The question is at which biaxial strain in the (100) plane the in-plane stress of SiO2 (rutile) reaches 4.546 GPa, within 0.900 GPa. Calculations with PBEsol+D3 in SIESTA answer it. The set of accessible settings is limited to -1.6, -0.8, +0.8 and +1.6 %.

At -1.6 %, the first run gives -8.335 GPa. Status: the value is too low. Known relation: more stretching needs more tensile stress. Next setting: -0.8 %. Result: -4.124 GPa. By a straight line through the last two points, the target lies near +0.85 %. +0.8 % is the nearest setting available. It yields 4.334 GPa. This lies within the tolerance. The search ends after three runs.